Calculations with PBEsol in VASP 6.6.1 are used to find the strain along [001] under uniaxial stress that brings the density of Ta3Si2Ge4 (C222) to 10.718 g/cm³ within 0.010 g/cm³. Calculations are available only at the following settings: -2, -1, 0, +1 and +2 %.

The search begins at +2 %, which gives 10.580 g/cm³.

At this stage the result is too low. It is known that stretching a crystal usually lowers its density. The search therefore moves to 0 %, where the value is 10.713 g/cm³. The result agrees with the target of 10.718 g/cm³ within the tolerance, so no further runs are needed.